**A crystal with a chosen density among crystals that contain tungsten**

The task is to find, among 11 crystals that contain tungsten, a crystal whose density is 11.887 g/cm³ within 0.300 g/cm³. Calculations with PBEsol in the unnamed code treat one candidate after another.

The candidates and their known mean atomic masses are as follows.

```json
[
  {"candidate": "TaW3", "structure": "Cmmm", "mean atomic mass (u)": 183.1},
  {"candidate": "Pt2WMo5", "structure": "P-4m2", "mean atomic mass (u)": 131.7},
  {"candidate": "TiW2Si3Ge3", "structure": "Cm", "mean atomic mass (u)": 79.7},
  {"candidate": "WMoN", "structure": "I4_1md", "mean atomic mass (u)": 97.9},
  {"candidate": "NbWC", "structure": "Pmn2_1", "mean atomic mass (u)": 96.3},
  {"candidate": "W2SiC", "structure": "P-6m2", "mean atomic mass (u)": 101.9},
  {"candidate": "HfV2WO8", "structure": "Cmm2", "mean atomic mass (u)": 49.4},
  {"candidate": "WN", "structure": "P6_3/mmc", "mean atomic mass (u)": 98.9},
  {"candidate": "TaWMo2", "structure": "P2/m", "mean atomic mass (u)": 139.2},
  {"candidate": "TaWSi2Ge2", "structure": "Cm", "mean atomic mass (u)": 94.4},
  {"candidate": "WMoC2", "structure": "P-3m1", "mean atomic mass (u)": 76.0}
]
```

Earlier results for crystals that contain tungsten show that those with a higher mean atomic mass mostly have a higher density. This guides the choice among the candidates. The calculation for WMoN, the first candidate, gives 13.755 g/cm³. Since the value exceeds the target, TiW2Si3Ge3 follows, with a lower mean atomic mass of 79.7 u. It yields 9.260 g/cm³. A straight line through the last two results puts the target at a mean atomic mass of about 90.3 u. Of the remaining candidates, TaWSi2Ge2 comes nearest, with 94.4 u, and it gives 10.726 g/cm³. Too low. The next candidate should have a higher mean atomic mass, so we take NbWC (96.3 u). Its result is 12.379 g/cm³. No crystal meeting the condition was found in four runs. Taken together with the guiding rule, the results narrow the wanted mean atomic mass to the interval between 94.4 u and 96.3 u. The untried candidates all lie outside it, so the search ends. The closest value obtained was 12.379 g/cm³, for NbWC.